## Finding a target minimum optical phonon frequency among crystals of three elements

The aim is to find, among 11 crystals of three elements, one with a minimum optical phonon frequency of 27.91 cm⁻¹ (tolerance 6.00 cm⁻¹). Each candidate is calculated in turn with PET-OMat-S in UPET.

Each candidate already has a calculated bulk modulus from earlier work. These are the values:

| candidate | bulk modulus (GPa) |
|---|---|
| Zr2NiPt (Amm2) | 150.27 |
| NdIrGe3 (I4mm) | 97.65 |
| CrCo3Si4 (R3) | 192.32 |
| In4CuAu (P4/mmm) | 53.31 |
| Ti5MoC6 (C2/m) | 265.33 |
| PdPt2Te3 (Cmc2_1) | 95.01 |
| CdCu3O4 (Pm-3m) | 157.03 |
| Li7VO6 (R3) | 94.02 |
| ZnCd3Te4 (P3m1) | 35.79 |
| NbWMo2 (P2/m) | 243.47 |
| Li3CoF6 (R-3) | 50.73 |

The choice is guided by earlier results for crystals of three elements, where a higher bulk modulus mostly came with a higher minimum optical phonon frequency.

1. The first run, for Li7VO6, gives 174.20 cm⁻¹.
2. Above target, so the next candidate has a lower bulk modulus: ZnCd3Te4 at 35.79 GPa. It gives 25.16 cm⁻¹.

That is close enough to 27.91 cm⁻¹ to be within the tolerance, so this crystal is the one sought.